Finding a set maximum zone-centre phonon frequency without LO shift among crystals of space group P-3m1

Task: among 10 crystals of space group P-3m1, find one with a maximum zone-centre phonon frequency without LO shift of 228.28 cm⁻¹, within 10.00 cm⁻¹. Method: PBEsol. Program: VASP. One candidate per run. Known mean atomic mass of the candidates:

```
candidate  mean atomic mass (u)
Co2NiSi6                     38
PdPtTe2                     139
Cs2NaF3                      58
GaInAg2O4                    58
CaZn2P2                      47
CdNiSn2                     102
Al2Ru                        52
PdPtTe4                     135
LuYO3                        62
Li3LaBi2                     96
```

For crystals of space group P-3m1, earlier results link mean atomic mass and maximum zone-centre phonon frequency without LO shift. A higher mean atomic mass mostly comes with a lower maximum zone-centre phonon frequency without LO shift. The choice below follows this.

PdPtTe4 is calculated first. The maximum zone-centre phonon frequency without LO shift is 188.36 cm⁻¹. This is too low. The next choice is CdNiSn2, whose mean atomic mass is lower, at 102 u. It gives 198.76 cm⁻¹. Too low. So the next candidate has a lower mean atomic mass. This is Li3LaBi2, at 96 u. Result: 358.44 cm⁻¹. Result: no match found. The target was 228.28 cm⁻¹. The search rule and the completed runs place the expected mean atomic mass between 96 u and 102 u. None of the remaining candidates falls in that interval. Closest value: 198.76 cm⁻¹, for CdNiSn2.